Picking a crystal by its change in volume per atom from among point defects in crystals that contain arsenic

The task: find among 12 point defects in crystals that contain arsenic one whose change in volume per atom is -2.043 %, within 0.100 %. I worked through the candidates one at a time with PET-OMat-S in UPET 0.3.1.

Before choosing, it helps to look at the distance to the site's neighbours of the candidates, which earlier calculations have already supplied. The table below gathers them.

| candidate | crystal structure | defect | mean distance to neighbours (Å) |
|---|---|---|---|
| AlGa4As5 | R3m | In-doped, cell of 30 atoms | 2.634 |
| Ga2InAs3 | I-4m2 | Ti-doped, cell of 30 atoms | 2.505 |
| Ga3InAs4 | R3m | Fe-doped, cell of 32 atoms | 2.429 |
| In2SbAs | P3m1 | Bi-doped, cell of 36 atoms | 2.904 |
| Ga5As4P | Cm | In-doped, cell of 30 atoms | 2.627 |
| Ga3In3As5P | Pmm2 | Si-doped, cell of 24 atoms | 2.396 |
| Al3Ga4SbAs6 | I-4m2 | 16.7% C | 2.160 |
| Al3InBAs5 | R3m | Pb-doped, cell of 40 atoms | 2.718 |
| B3SbAs2 | P3m1 | Si-doped, cell of 24 atoms | 2.072 |
| Ga3SbAs2 | P3m1 | Se-doped, cell of 36 atoms | 2.602 |
| Al3In5As4P4 | Cm | Sn-doped, cell of 32 atoms | 2.619 |
| VInCd2As4 | I-4 | Au-doped, cell of 32 atoms | 2.584 |

Earlier results for point defects in crystals that contain arsenic show that those with a larger distance to the site's neighbours mostly have a larger change in volume per atom, and I used this to guide my choice.

I began with Bi-doped In2SbAs and got 0.531 %. The value is too high, so the next candidate has a smaller distance to the site's neighbours: In-doped AlGa4As5, at 2.634 Å, giving 1.509 %. The result for In-doped AlGa4As5 moved away from the target, against the rule of thumb, so the distance to the site's neighbours is not all that counts. I carried on with the search. Since the value is too high, I chose Si-doped Ga3In3As5P, with a distance to the site's neighbours of 2.396 Å, which is smaller. The result is -2.043 %. So this is the crystal the search was meant to find.